# Which of the crystals that contain zirconium has the wanted mean nearest-neighbour distance

Question: which of 13 crystals that contain zirconium has a mean nearest-neighbour distance of 2.66 Å, within 0.01 Å? The mean nearest-neighbour distance is calculated with optB88-vdW in CP2K 2026.2, one candidate at a time.

For every candidate, the mean atomic mass is already known. It is listed below.

```
candidate      structure  mean atomic mass (u)
Zr2PtSnS8           C2/m                  62.7
ZrZn2        cubic Laves                  74.0
ZrCl4               P2/c                  46.6
ZrMoTeSe3           P3m1                  91.9
Sr2Zr2GaIr4         C2/m                 132.9
ZrTaSi2Ge2            C2                  78.9
ZrNbTe2S2           P2/m                  83.9
ZrHfSe4            P-3m1                  97.6
Zr2SeS3             P3m1                  59.6
ZrMoC2              R-3m                  52.8
ZrSnTe4             P2/m                 120.1
ZrHfBr7Cl             P1                  86.4
ZrSeS              P-6m2                  67.4
```

Earlier results for crystals that contain zirconium show that a higher mean atomic mass mostly goes with a larger mean nearest-neighbour distance. This guides the choice.

ZrSnTe4 is calculated first. It gives 2.95 Å.

Too high. Next is a crystal with a lower mean atomic mass, ZrTaSi2Ge2 at 78.9 u. Result: 2.66 Å.

That matches 2.66 Å. Search done after two runs.